# Matching a required band gap within a set of crystals that contain magnesium

Using VASP at the SCAN level, I search 12 crystals that contain magnesium for a band gap of 2.41 eV, with a tolerance of 0.10 eV, calculating one candidate at a time.

The formation energy of each candidate is known from earlier calculations and is listed in the table below.

| candidate | structure | formation energy (eV/atom) |
|---|---|---|
| MgTiO3 | cubic perovskite | -2.822 |
| Ca2MgAsN | P4/mmm | -1.150 |
| Mg7CdSi4 | P-43m | -0.148 |
| Mg6Sb3As | R-3m | -0.359 |
| MgCd2Se3 | P3m1 | -0.941 |
| MgCdAuSn | F-43m | -0.108 |
| Mg3SeS2 | P-6m2 | -1.502 |
| Mg2PCl | P3m1 | -1.259 |
| NaMg14Nb | P-6m2 | 0.104 |
| LiMgAuSn | F-43m | -0.576 |
| MgSe | wurtzite | -1.449 |
| MgO | rock salt | -3.081 |

Among crystals that contain magnesium, a higher formation energy has mostly gone with a smaller band gap in earlier results, and I rely on this to choose among the candidates. I start with Mg3SeS2, whose band gap comes out as 2.58 eV. Since the value is too high, the next candidate should have a higher formation energy. I take MgSe (-1.449 eV/atom), which yields 3.35 eV. With MgSe, the value moved away from the target. Evidently the formation energy is not the only factor at play. Since the value is too high, the next candidate should have a higher formation energy. I take MgCd2Se3 (-0.941 eV/atom), which yields 1.45 eV. From a linear estimate based on the last two results, I expect the target near a formation energy of -1.198 eV/atom. The nearest remaining candidate is Ca2MgAsN, at -1.150 eV/atom, which yields 0.00 eV. The value for Ca2MgAsN runs against the expected trend, so I cannot rely on the formation energy alone. With the result below the target, I move to Mg2PCl, whose formation energy of -1.259 eV/atom is lower. The calculation gives 2.35 eV. This crystal is the one sought, as its value is close enough to 2.41 eV to meet the tolerance.